# Among crystals of space group C2, a crystal with the right effective electron mass

One of 13 crystals of space group C2 is wanted with an effective electron mass of 0.342 mₑ, within 0.020 mₑ. Candidates are calculated one at a time with PBEsol, using VASP. The geometry of each crystal came from an earlier relaxation with PBE, a method other than the one used for the values here. Previous calculations supply the starting point here, namely the band gap of each candidate:

\begin{tabular}{lr}
\hline
candidate & band gap (eV) \\
\hline
Si4GeSnO12 & 3.6 \\
Zr2GeO6 & 4.5 \\
SiGe3O8 & 3.6 \\
YSc2AlIn2N6 & 1.5 \\
Si3Ge2O10 & 4.4 \\
CsRbTl2Bi4O8 & 2.1 \\
HfSi4Ge2SnO16 & 3.7 \\
Al4N3F3 & 2.8 \\
YSc2Al2GaN6 & 1.1 \\
B3BiO6 & 3.9 \\
YSc4InN6 & 0.7 \\
Hf2GeO6 & 4.3 \\
GeC2O6 & 4.0 \\
\hline
\end{tabular}

Among crystals of space group C2, the band gap and the effective electron mass tend to rise together in earlier results, so a larger band gap points to a larger effective electron mass. This helps decide where to look.

The first candidate is CsRbTl2Bi4O8, and its effective electron mass comes out at 0.697 mₑ. Since the value is above the target, the search moves to a crystal with a smaller band gap, namely YSc4InN6 (0.7 eV), which gives 0.327 mₑ. This is within the tolerance of the target value, so this crystal is the answer.